Goal: among 13 crystals that contain germanium, find one with a volume per atom of 11.2 Å³ within 0.4 Å³. The volume per atom is computed with LDA in VASP for one candidate after another. Known values of the mean atomic mass for all candidates:

```
candidate      structure  mean atomic mass (u)
Ni2SiGe           Pmc2_1                    55
MnCo2Ge          Heusler                    61
NiGeAs      half-Heusler                    69
Si5GeN8               Pm                    23
SiGePb2              R3m                   129
Nb2GeC              P3m1                    68
LaIrGe3             I4mm                   110
ZnGeN2              P3m1                    42
ZrTiSiGe            Pmmm                    60
SiGe2               P3m1                    58
Pd2GePb           Pmn2_1                   123
Ta2Si2Ge3C          Cmm2                    81
GeC            rock salt                    42
```

Among crystals that contain germanium, a higher mean atomic mass has mostly gone with a larger volume per atom in earlier results, so I chose the next candidate on that basis.

1. I began with Pd2GePb. Its volume per atom comes out as 17.8 Å³.
2. Since the result is above the target, I picked a crystal with a lower mean atomic mass: NiGeAs, at 69 u. It gives 15.4 Å³.
3. The value lies above the target, which points to a lower mean atomic mass. The next candidate is ZnGeN2, with 42 u, and it yields 11.2 Å³.

That matches the target of 11.2 Å³, and the search ends after three runs.